Matching a wanted band gap within crystals that contain tin

We search 10 crystals that contain tin for a band gap of 1.854 eV, within 0.080 eV, calculating one candidate at a time with PBE0@PBE in GPAW. Each crystal structure had been relaxed with r2SCAN beforehand.

For every candidate, the mean atomic mass is known in advance:

```
candidate            mean atomic mass (u)
CsSnBr2Cl (P4/mmm)                   89.4
HfSnO4 (I4_1/amd)                    60.2
Si2GeSnO8 (Pm)                       31.3
BaHf2SnO6 (Pmm2)                     70.9
SnPbBi2Cl2O4 (Amm2)                  87.9
ZrSnTeS3 (P2_1)                      72.3
SiGeSn2O8 (I-4)                      38.8
HfSnPb2O6 (P4/mmm)                   80.8
Hf2SiSnO8 (Pmmm)                     52.6
Si3SnO8 (P-4m2)                      27.6
```

The choice of candidate follows a pattern seen earlier for crystals that contain tin. Where the mean atomic mass is higher, the band gap is mostly smaller.

The calculation for SnPbBi2Cl2O4, the first candidate, gives 3.038 eV. The last value is too high. A higher mean atomic mass points to CsSnBr2Cl, at 89.4 u, which gives 1.806 eV. That settles the search: this crystal is the one wanted.